A crystal with a bulk modulus of 44.23 GPa (tolerance 3.00 GPa) is sought among 13 crystals that contain magnesium. Each candidate is calculated in turn, using PET-OMat-S in UPET.

Values of volume per atom for the candidates are known from earlier calculations and are given in the following table.

```
candidate              volume per atom (Å³)
Ca3Gd2Mg3 (R-3m)                     32.295
Mg4Cd2P2I5Cl (I4/mmm)                27.883
MgZn2CdSe3S (Cm)                     25.043
MgCd3SeS3 (P3m1)                     26.334
Mg3Cd3TeS5 (P3m1)                    26.086
LiMg3Ag4 (Im-3m)                     18.031
MgZn4CdSe2S4 (C222)                  22.752
MgAuSn (half-Heusler)                23.103
Mg6SiGeSn (Imm2)                     23.179
Mg4TiSiO8 (P3m1)                     11.250
Mg3Zn2O5 (R-3m)                       9.871
MgZnCd2Te4 (Ama2)                    34.123
MgH2 (rutile)                        10.219
```

The selection was guided by earlier results for crystals that contain magnesium, according to which those with a larger volume per atom mostly have a lower bulk modulus.

1. The first candidate is MgH2. Its bulk modulus comes out as 49.66 GPa.
2. Since the result is too high, Mg4TiSiO8 follows, its volume per atom being larger at 11.250 Å³. It gives 105.41 GPa.
3. The result for Mg4TiSiO8 moved away from the target, against the rule of thumb. The volume per atom is therefore not all that counts. The search is continued. Since the result is too high, Mg3Cd3TeS5 follows, its volume per atom being larger at 26.086 Å³. It gives 48.79 GPa.
4. The target corresponds, by a straight line through the two latest results, to a volume per atom of about 27.281 Å³. Mg4Cd2P2I5Cl is closest at 27.883 Å³. It gives 42.16 GPa.

The crystal sought is therefore this one. No further candidates were examined.